Selecting from films with (110) faces a crystal of given density of states near the Fermi level

To identify, among 13 films with (110) faces, a crystal with a density of states near the Fermi level of 0.37 states/eV per atom to within 0.03 states/eV per atom, r2SCAN calculations in the unnamed code are carried out for one candidate after another. Previous calculations provide the mean nearest-neighbour distance for all of the candidates. These values are given below.

| candidate | crystal structure | film | mean nearest-neighbour distance (Å) |
|---|---|---|---|
| MgSc(110) | CsCl type | 7.6 Å | 3.064 |
| W3SeO5(110) | – | 10 Å, Se at the surface | 2.024 |
| Ru2Mo(110) | C2/m | 5.2 Å | 2.456 |
| HfC(110) | rock salt | 9.9 Å | 2.209 |
| Sc5GeTe4(110) | I4/m | 12.9 Å | 2.760 |
| Li2PtSb(110) | F-43m | 13.5 Å | 2.644 |
| Al2CoNi(110) | P4/mmm | 11.9 Å | 2.422 |
| TiAlAg2(110) | P4/mmm | 4.2 Å | 2.671 |
| La3Y2C10(110) | – | 14 Å, Y at the surface | 1.726 |
| ZrTi2N2O(110) | I4mm | 4.4 Å | 2.100 |
| Al3Ni2Au3(110) | P4mm | 11.5 Å | 2.543 |
| Zr2AsN(110) | P4/mmm | 5.0 Å | 2.302 |
| AlNiCu(110) | – | 12 Å, Al at the surface | 2.428 |

Among films with (110) faces, a larger mean nearest-neighbour distance has generally gone together with a higher density of states near the Fermi level in earlier results. The search makes use of this. We begin with Ru2Mo(110), which gives 1.11 states/eV per atom. This is too high, so a crystal with a smaller mean nearest-neighbour distance is taken next: La3Y2C10(110), whose mean nearest-neighbour distance is 1.726 Å. It gives 0.31 states/eV per atom. Being too low, the result points towards a larger mean nearest-neighbour distance. The choice falls on ZrTi2N2O(110) (2.100 Å), which gives 0.53 states/eV per atom. As the result exceeds the target, the next candidate should have a smaller mean nearest-neighbour distance. W3SeO5(110), with 2.024 Å, yields 0.36 states/eV per atom. As the value lies within the tolerance of the target, this crystal is the one sought, found after four runs.